**Searching crystals that contain silver for a target mean nearest-neighbour distance**

The task is to find which of 13 crystals that contain silver has a mean nearest-neighbour distance of 2.7710 Å, within 0.0300 Å. The mean nearest-neighbour distance is calculated for one candidate at a time, with MACE-MPA-0 in MACE 0.3.16. The mean atomic mass needs no calculation here. The known values are listed below.

```
candidate,mean atomic mass (u)
AgMo3 (Pm-3n),98.9
InAgPdRe (F-43m),128.8
AgSbO3 (R-3c),55.5
LiAgSn2 (P-3m1),88.1
EuAgPdAs2 (P4/nmm),103.2
CsRbAg2F6 (I422),54.8
In2Ag4SnSb (Pmm2),112.7
AlGaAg2S4 (I-42m),55.1
CuAgHgI4 (P222),125.7
NiCu2Ag (R3m),73.4
YAgSi (P-62m),75.0
CaAg4Sb2 (R-3m),102.2
Li7AgO4 (P-43m),18.4
```

Earlier results for crystals that contain silver show a trend. Those with a higher mean atomic mass mostly have a larger mean nearest-neighbour distance. This guides the choice. The rule applies only to crystals that contain silver. First candidate: CsRbAg2F6. The calculation gives 2.4028 Å. Too low. The next pick is CaAg4Sb2, whose mean atomic mass is higher, at 102.2 u. The result is 2.9024 Å. The last two results suggest, on a straight line, a mean atomic mass of about 89.7 u. The nearest candidate still open is LiAgSn2 (88.1 u). Its result is 2.7781 Å. The match is found. The search ends here, after three runs.